Which of these 11 crystals that contain vanadium has a density of 8.7 g/cm³, within 0.2 g/cm³? We calculate the density one candidate at a time with PBE in VASP. The mean atomic mass of each candidate is already known and listed here.

| candidate | structure | mean atomic mass (u) |
|---|---|---|
| TaNb3V2N6 | P-62m | 53.80 |
| VRuO4 | P-42_1m | 36.00 |
| TaV3O8 | Pmmm | 38.48 |
| ZrHfVO6 | P3m1 | 46.29 |
| NbVSiC | R3m | 45.99 |
| TiVSi2 | Pmmm | 38.74 |
| CsYV2O6 | P4/mmm | 41.97 |
| TiV2C3 | P-3m1 | 30.96 |
| TiVC2 | R-3m | 30.71 |
| VFeNi3Pt3 | P-4m2 | 108.51 |
| V4AlS8 | F-43m | 37.48 |

For crystals that contain vanadium, earlier results point to a pattern: when the mean atomic mass is higher, the density is mostly higher as well. We choose candidates with that in mind. Starting with TiV2C3, we get 5.5 g/cm³. The result falls short, so we pick TaNb3V2N6, whose mean atomic mass is higher at 53.80 u. We get 8.7 g/cm³. The search stops with this crystal, since it is the one we were looking for.